Which of 12 films with (11-20) faces has a surface energy of 0.9 J/m², to within 0.1 J/m²? The surface energy is calculated for one candidate after another with PBEsol in VASP 6.6.1.

From earlier calculations, mean nearest-neighbour distance is already known for each candidate:

```
candidate	crystal structure	film	mean nearest-neighbour distance (Å)
SnPb4Se3S2(11-20)	R-3m	4.2 Å	2.72
GaInSb2(11-20)	P3m1	8.9 Å	2.68
CaHfO2F2(11-20)	R3m	5.5 Å	2.05
ZnCd4Te5(11-20)	R3m	6.8 Å	2.72
Mg5SeS4(11-20)	R3m	6.0 Å	2.40
Ga4InSb5(11-20)	R3m	8.8 Å	2.66
SrBi2O6(11-20)	P-31m	5.6 Å	2.08
CdS(11-20)	wurtzite	6.2 Å	2.47
Al3Ni(11-20)	R-3m	5.6 Å	2.47
NiCu(11-20)	R-3m	7.4 Å	2.40
GaInP2(11-20)	R3m	7.9 Å	2.32
AlGa4As3P2(11-20)	R3m	3.9 Å	2.34
```

Guiding the choice is a rule from earlier results for films with (11-20) faces: as mean nearest-neighbour distance rises, surface energy mostly falls.

1. Starting with Mg5SeS4(11-20), the calculation gives 0.6 J/m².
2. Since the result is too low, GaInP2(11-20) is chosen next for its smaller mean nearest-neighbour distance of 2.32 Å, and it gives 0.7 J/m².
3. Joining the last two results by a straight line gives a mean nearest-neighbour distance of about 2.16 Å. SrBi2O6(11-20), with 2.08 Å, is nearest among those left and yields 0.9 J/m².

The search is complete after three runs, since this crystal meets the target.